The aim is to find the biaxial strain in the (001) plane at which NaLiC2 (C2/c) has a volume per atom of 15.28 Å³, to within 0.02 Å³. I use PBE in VASP 6.6.1. The settings I can compute are limited to -1.5, -0.75, 0, +0.75 and +1.5 %.

My first run is at 0 %. It gives 15.05 Å³. The value so far is too low. Since stretching a crystal usually gives it more volume, I moved to +1.5 %, which gives 15.29 Å³.

The value is close enough to 15.28 Å³, so I end the search after two runs. By interpolation, the setting for exactly 15.28 Å³ is about +1.438 %.